Matching a target maximum zone-centre phonon frequency without LO shift within crystals of three elements

Task: among 14 crystals of three elements, find one with a maximum zone-centre phonon frequency without LO shift of 879.14 cm⁻¹, within 20.00 cm⁻¹. I compute one candidate at a time, using revPBE+D3(BJ) in VASP.

The volume per atom of every candidate is already known from earlier calculations. I list them here.

| candidate | structure | volume per atom (Å³) |
|---|---|---|
| GaInP2 | P-4m2 | 22.46 |
| SiGeO4 | Cmmm | 8.76 |
| Al3Sb2As | Imm2 | 26.45 |
| BaCa3O | Pm-3m | 29.34 |
| Ca3GeO | Pm-3m | 20.30 |
| Al2TeSe | R3m | 26.68 |
| MgSnN2 | R3m | 13.99 |
| Ca3SnO | Pm-3m | 21.73 |
| GaInN2 | P-4m2 | 13.48 |
| Ca3PbO | Pm-3m | 22.08 |
| InCuO2 | P6_3/mmc | 13.94 |
| GaInAs2 | P-4m2 | 25.33 |
| In2TeSe | R3m | 31.62 |
| Li2BrCl | P3m1 | 21.49 |

My choice follows earlier results for crystals of three elements, in which the maximum zone-centre phonon frequency without LO shift is mostly lower where the volume per atom is larger.

I begin with Al2TeSe and get a maximum zone-centre phonon frequency without LO shift of 456.93 cm⁻¹. That is below the target. Next is GaInN2, with a smaller volume per atom of 13.48 Å³. Result: 610.61 cm⁻¹. Below target. The next choice is SiGeO4, with a smaller volume per atom of 8.76 Å³, giving 881.78 cm⁻¹. This crystal meets the target. Done after three runs.